Problem: at which strain along [1-100] under uniaxial stress does the transverse strain of Zn5Se2S3 (R3m) reach -0.630 %, to within 0.080 %? This is answered by calculations with Stillinger-Weber in LAMMPS. Restrict the search to -2.4, -1.2, +1.2 and +2.4 %, since these are the only settings at which runs can be carried out.

At +1.2 % the result is -0.393 %.

So far the result is too high, and a crystal that is stretched in one direction usually shrinks across it. This points to +2.4 %, where we obtain -0.779 %. Neither +1.2 % nor +2.4 % gives a result within the tolerance, although the target of -0.630 % lies between them and no setting exists in between. The closest result is that of +2.4 %, namely -0.779 %. A straight line through the two results meets the target at about +1.9 %.